The target is a uniaxial stress of 0.835 GPa ± 0.080 GPa for CdH2O2 (Cm). The strain along [100] under uniaxial stress is varied and each setting is evaluated with PBEsol in VASP. Calculations are available only at the following settings: -2, -1, +1 and +2 %.

The first setting, -2 %, yields -0.759 GPa. The current value is too low. Since more stretching needs more tensile stress, the next run uses +1 % and gives 0.407 GPa. A linear fit to the two most recent results places the target near +2.1 %. At +2 %, the nearest setting available, the result is 0.835 GPa. The target of 0.835 GPa is thus reached within tolerance after three runs.